This brief searches 10 crystals of space group P3m1 for one whose formation energy is -0.9122 eV/atom, to within 0.0400 eV/atom. Each candidate is calculated in turn with PBE+D3(BJ), using GPAW.

The volume per atom of each candidate is known from earlier calculations and is listed below.

```
candidate,volume per atom (Å³)
Re2TeSeS2,19.19
ScAlO3,11.16
Al5Ga3Te2Se3S3,24.69
ScInSe3,26.06
HfW2MoS8,18.25
Ti2Pt2Se7S,20.38
InCuBi2Se5,24.48
NbWSe3S,19.77
ZrReMo2S8,18.21
AuBiTe2,32.53
```

Within crystals of space group P3m1, those with a larger volume per atom have mostly shown a higher formation energy in earlier results, and this guides the search.

We start with Ti2Pt2Se7S, which gives -0.7534 eV/atom.

Since the value is too high, we turn to Re2TeSeS2, with a smaller volume per atom of 19.19 Å³. The result is -0.1670 eV/atom.

Against expectation, Re2TeSeS2 gives a value further from the target, so the volume per atom is only part of the picture. The search continues. To bring the value down, the search moves to a smaller volume per atom. With 18.21 Å³, ZrReMo2S8 is chosen, and it gives -0.9294 eV/atom.

This crystal meets the target within the tolerance, which ends the search after three runs.